Lattice parameter a of MoPbO3 (cubic perovskite) as a function of pressure

To locate the pressure that brings the lattice parameter a of MoPbO3 (cubic perovskite) to 4.004 Å (tolerance 0.002 Å), we carried out a series of PBE calculations with SIESTA 5.4.2. Calculations are available only at the following settings: 0, 2, 4 and 6 GPa.

The first run, at 0 GPa, gives 4.031 Å. Because pressure usually shortens the lattice parameters, a value that is too high indicates on which side the target lies. The next run was therefore made at 2 GPa and yielded 4.017 Å.

A linear estimate from the last two results places the target near 3.9 GPa. At the closest available setting, 4 GPa, we obtain 4.004 Å. This agrees with the target of 4.004 Å within the tolerance, and the search ends after three runs.